This section shows how the biaxial strain in the plane normal to [001] needed for a shortest interatomic distance of 1.912 Å in LaAlO3 (R-3c) can be found by calculation. We accept a deviation of 0.004 Å and use PBE in the unnamed code. Only the settings -4.59, -0.81, 0 and +2.65 % are available for the calculations.

The first run, at 0 %, gives 1.922 Å.

The current value is too high. From physics we expect the following: stretching a crystal usually moves its atoms apart. Following this, we continue with -4.59 % and obtain 1.868 Å.

A linear estimate from the last two runs places the target near -0.85 %. The closest setting we can use is -0.81 %, and there the result is 1.912 Å.

The result meets the target of 1.912 Å within the tolerance, and no further runs are needed.